Target: a minimum direct gap of 1.6 eV, within 0.1 eV, among 12 crystals of three elements. Each candidate is calculated in turn using HSE06 in VASP. All structures were relaxed with PBEsol before these calculations.

The candidates are listed below with their mean atomic mass, which is already known.

| candidate | structure | mean atomic mass (u) |
|---|---|---|
| SiSn3C4 | P-43m | 54.0 |
| BaCa2As2 | Cmc2_1 | 73.5 |
| BeCd2Te3 | P3m1 | 102.8 |
| Na3LiO2 | R-3m | 18.0 |
| Al3GaSb4 | R3m | 79.7 |
| NaLiCl2 | P4/mmm | 25.2 |
| NaNO2 | Imm2 | 17.2 |
| CuAg2Br3 | P-3m1 | 86.5 |
| ScInN2 | P-3m1 | 46.9 |
| Ti3SiO8 | P2/m | 25.0 |
| HfTi3O8 | Immm | 37.5 |
| Al4SbAs3 | Pmm2 | 56.8 |

Among crystals of three elements, a higher mean atomic mass has mostly gone with a smaller minimum direct gap in earlier results. The choice follows this. The first candidate is SiSn3C4, with a minimum direct gap of 2.4 eV. As the value is above the target, BaCa2As2 is chosen next for its higher mean atomic mass of 73.5 u. It yields 1.5 eV. The result is close enough to the target, and the search among crystals stops here.